### Finding the biaxial strain in the (0001) plane at which CuAgCl2 (P3m1) reaches a target density

We look for the biaxial strain in the (0001) plane that brings the density of CuAgCl2 (P3m1) to 4.438 g/cm³ (tolerance 0.010 g/cm³), calculating with PBE in VASP 6.6.1. Calculations can be done at -2.4, -1.2, 0, +1.2 and +2.4 % and at no other setting.

A first run at 0 % comes out at 4.334 g/cm³. The value so far is too low. Since stretching a crystal usually lowers its density, the next setting to try is −1.2 %. It gives 4.387 g/cm³. The last two runs, joined by a straight line, point to about −2.4 %. So the next run is at −2.4 %, the nearest setting available, and it gives 4.443 g/cm³. This meets the target, and we stop.